Which biaxial strain in the (0001) plane gives Ga3InTe4 (P3m1) a mean nearest-neighbour distance of 2.648 Å, within 0.001 Å? Each run is a PBE+D3(BJ) calculation in GPAW. Calculations can be done at 0, +1, +2 and +3 % only.

Starting at +1 %, the result is 2.634 Å. So far the result is too low. Because stretching a crystal usually moves its atoms apart, the search moves to +2 %. The result there is 2.641 Å. The last two points put the target near +3.0 % on a straight line. Run at +3 %, the nearest available, gives 2.648 Å. That is near enough to 2.648 Å, so the search ends after three runs.